Screening crystals of space group C2 that contain oxygen for a target bulk modulus

Our question: which of 14 crystals of space group C2 that contain oxygen has a bulk modulus of 92 GPa, within 5 GPa? We calculate the bulk modulus for one candidate at a time, with MACE-MPA-0 in MACE. The table below lists the formation energy for each candidate. These values come from earlier calculations.

```
candidate      formation energy (eV/atom)
Zr2HfTiSi4O16                      −3.128
Sc2B2S5O                           −1.368
Si2GeCO8                           −2.119
Li4C2SO5                           −1.770
LuScTa2O8                          −3.378
YTiTa2O8                           −3.143
Lu2TaNbO8                          −3.380
NaLiB2O4                           −2.375
AuBiP2O7                           −1.797
MgCdSi4Sn2O12                      −2.440
MgZn3Cd2O6                         −1.605
Rb2NaTi2AgO6                       −2.333
La2TaNbO8                          −3.359
SrAg4PbO4                          −0.950
```

Among crystals of space group C2 that contain oxygen, a higher formation energy mostly goes with a lower bulk modulus. This guides our choice.

Candidate one is Rb2NaTi2AgO6, with a result of 59 GPa. With the result below the target, the search moved to Zr2HfTiSi4O16, whose formation energy is lower at −3.128 eV/atom, and obtained 209 GPa. From a straight line through the last two results, we expect the target near a formation energy of −2.508 eV/atom. Among those left, MgCdSi4Sn2O12 is nearest, with −2.440 eV/atom. There we get 95 GPa. We have found the crystal we were looking for. The search is over.